### Ta3Mo3N4 (P4mm): finding the right share of N replaced by O for a target lattice parameter a

Here's the question. At what share of N replaced by O does the lattice parameter a of Ta3Mo3N4 (P4mm) reach 3.0551 Å, within 0.0006 Å? We answer it with PBE calculations in the unnamed plane-wave code. We can't pick any setting we like. We can run at 0, 5, 12.5 and 25 %, and only there.

Start with 12.5 %. It comes out at 3.0471 Å. The value is too low. To see which way it moves, we need a second run. At 5 % it's 3.0456 Å.

Oops, further off than before. We go the other way, to 25 %. It gives 3.0551 Å. This one is within the tolerance. So we are finished. It took three runs.